Search log for CsBrF (I4/mmm): which biaxial strain in the (001) plane gives a strain normal to the plane of −0.60 %, with a tolerance of 0.06 %? Each point is a PET-OMAD-S calculation in UPET. Of all possible settings, only -1.5, -0.75, +0.75 and +1.5 % can be used in a run.

The search starts at −0.75 %, which gives 0.29 %. Because a crystal that is stretched in a plane usually gets thinner across it, a value that is too high means stepping toward +1.5 %. Result: −0.63 %. That is within tolerance, so the search stops here. By interpolation, the setting for exactly −0.60 % is about +1.427 %.